Selection of crystals that contain zinc by band gap

For 12 crystals that contain zinc, the band gap is calculated successively with PBE+D3(BJ) in CP2K 2026.2 until one is found with a value of 1.098 eV, within 0.050 eV. The atomic positions and cell shapes were taken from earlier relaxations carried out with PBE.

The candidates and their known values of the mean atomic mass are presented in the following table.

| candidate | mean atomic mass (u) |
|---|---|
| MgZnO2 (P3m1) | 30 |
| SrZnNF (P4/nmm) | 47 |
| Mg6ZnSnSe8 (C2/m) | 60 |
| Zn3SeS2 (P3m1) | 57 |
| HgZnTe2 (R3m) | 130 |
| ZnHgS2 (R3m) | 83 |
| ZnS (zinc blende) | 49 |
| ZnCdSn2O6 (R3) | 51 |
| Li2ZnCdP2 (P-4m2) | 42 |
| MgZn5O6 (P31m) | 37 |
| MgZn3O4 (R-3m) | 36 |
| MgZn3S4 (R-3m) | 44 |

Among crystals that contain zinc, previous calculations indicate that a higher mean atomic mass generally accompanies a smaller band gap. The search is directed accordingly. For HgZnTe2, the first candidate, the band gap is found to be 0.000 eV. As the result is too low, Mg6ZnSnSe8 is chosen next, its mean atomic mass of 60 u being lower. It produces 0.261 eV. This result is too low, so a crystal with a lower mean atomic mass is taken next: MgZnO2, whose mean atomic mass is 30 u. It gives 1.531 eV. A linear estimate based on the last two calculations gives a mean atomic mass of approximately 40 u. The search continues with Li2ZnCdP2, whose mean atomic mass of 42 u is the nearest available, and obtains 0.909 eV. Joining the last two results by a straight line indicates a mean atomic mass of roughly 38 u for the target. The nearest remaining candidate is MgZn5O6 (37 u), which gives 1.072 eV. With this value the search is complete, as this crystal meets the requirement.